**A band gap target and a screen of crystals of space group Fd-3m**

Which of these 10 crystals of space group Fd-3m has a band gap of 3.6 eV, give or take 0.2 eV? One candidate at a time, GLLB-SC calculations in GPAW 26.7.0 answer that. All calculations start from structures already relaxed with r2SCAN. Already known for every crystal is the mean atomic mass, given in the table below.

| candidate | mean atomic mass (u) |
|---|---|
| GeO2 | 34.88 |
| Y2Hf2O7 | 58.80 |
| SnO2 | 50.24 |
| SiO2 | 20.03 |
| In2Ge2O7 | 44.26 |
| TiO2 | 26.62 |
| In2Sn2O7 | 52.64 |
| Ge3N4 | 39.13 |
| SnS2 | 60.94 |
| GeSnTe2 | 111.63 |

The choice is guided by a trend seen in earlier results for crystals of space group Fd-3m: a higher mean atomic mass mostly goes with a smaller band gap. Starting with In2Sn2O7, the result is 2.1 eV. The value falls short, so the choice falls on Ge3N4, which has a lower mean atomic mass of 39.13 u. It gives 3.5 eV. This crystal matches 3.6 eV within tolerance, which ends the search.